Which strain along [100] under uniaxial stress yields the wanted density for ZrTi2N3 (I4/mmm)

The density of ZrTi2N3 (I4/mmm) should come to 6.263 g/cm³, within 0.007 g/cm³. The strain along [100] under uniaxial stress that achieves this is sought with PBEsol in Quantum ESPRESSO 7.5. The available settings are -4.5, -3, -1.5 and 0 %, and nothing in between can be run.

A first calculation at 0 % returns 6.173 g/cm³. Current value: too low. It is known that stretching a crystal usually lowers its density. Accordingly, −1.5 % comes next and gives 6.220 g/cm³. Drawing a straight line through the last two results puts the target at about −2.9 %. The run at −3 %, the nearest setting, gives 6.268 g/cm³. That is within the tolerance of the target, so the search ends.